Which of the crystals of space group I4/mmm has the wanted formation energy

Which of 10 crystals of space group I4/mmm has a formation energy of -2.6072 eV/atom, within 0.0600 eV/atom? We calculate the formation energy for one candidate at a time with PBE in VASP.

The following table gives the mean nearest-neighbour distance of the candidates, taken from earlier calculations.

\begin{tabular}{lr}
\hline
candidate & mean nearest-neighbour distance (Å) \\
\hline
EuFe2As2 & 2.49 \\
Nb2O5 & 1.92 \\
Mn2Co3Pt2 & 2.50 \\
RuMo4 & 2.71 \\
Pd3Mo & 2.74 \\
HfAl3 & 2.83 \\
Lu2Sc2AsP3 & 2.72 \\
RbAgO & 2.34 \\
CsV2P2 & 2.64 \\
NbSi2 & 2.69 \\
\hline
\end{tabular}

The search is guided by earlier results for crystals of space group I4/mmm: where the mean nearest-neighbour distance is larger, the formation energy is mostly higher too.

The first candidate is RuMo4. Its formation energy comes out as 0.2113 eV/atom. The value is too high. Nb2O5, with a smaller mean nearest-neighbour distance of 1.92 Å, comes next and gives -2.6081 eV/atom. The search ends with this crystal, which meets the target after two runs.